The biaxial strain in the (001) plane at which AlGa2As3 (Imm2) reaches the wanted band gap

The question was at which biaxial strain in the (001) plane the band gap of AlGa2As3 (Imm2) reaches 1.35 eV, to within 0.02 eV. I've tried to answer it with r2SCAN calculations in VASP. We can run at -1.5, -0.75, 0, +0.75 and +1.5 %, but not at anything in between or beyond those.

I started at 0 %, which gave 1.45 eV. Since the result is above the target and one run says nothing about the direction, I ran a second calculation at +0.75 %, which came to 1.34 eV. That falls within the tolerance, so no further runs were needed. Interpolating between the runs, exactly 1.35 eV would be reached at about +0.682 %.